Tuning the elastic constant C11 of BaS (rock salt) through the pressure

This page records a search for the pressure that gives BaS (rock salt) an elastic constant C11 of 133 GPa, within 1 GPa. All runs were made with LDA in Quantum ESPRESSO. The runs are restricted to 0, 0.5, 1 and 1.5 GPa.

A first run at 1 GPa gives 128 GPa. This lies below the target. To see which way to go, a second run is made at 1.5 GPa, which gives 133 GPa. The result lies close enough to the target, and no further runs are needed. In total, two runs were made.